Our goal is a crystal with a density of 4.79 g/cm³, within 0.30 g/cm³, chosen from 12 crystals of three elements. The calculations use PBEsol in SIESTA, and we run them for one candidate at a time.

Before we start, it helps to look at the known mean atomic mass of each candidate, listed below.

```
candidate         mean atomic mass (u)
LiZnAl (P4mm)                     33.1
NaSbN2 (R-3m)                     43.2
Ti3CN2 (P-3m1)                    30.6
TiTa5C6 (P-3m1)                   85.4
Hf3Ni2Si3 (Cmcm)                  92.1
VMoTe4 (P2/m)                    109.5
AlGa2As3 (P-4m2)                  65.2
ZnRu2Ge (P4/mmm)                  85.0
Sr2ZnN2 (I4/mmm)                  53.7
In4BiSb3 (Cm)                    129.2
Nb6PdPt (P4/mmm)                 107.4
NaSnP (P6_3mc)                    57.6
```

When we choose among the candidates, a pattern from earlier results helps. In crystals of three elements, those with a higher mean atomic mass mostly also have a higher density.

First we take Nb6PdPt, for which the density is 10.62 g/cm³.

Since the value exceeds the target, the next candidate should have a lower mean atomic mass. The calculation for Sr2ZnN2, whose mean atomic mass is 53.7 u, gives 4.82 g/cm³.

We can stop here: this crystal meets the target of 4.79 g/cm³.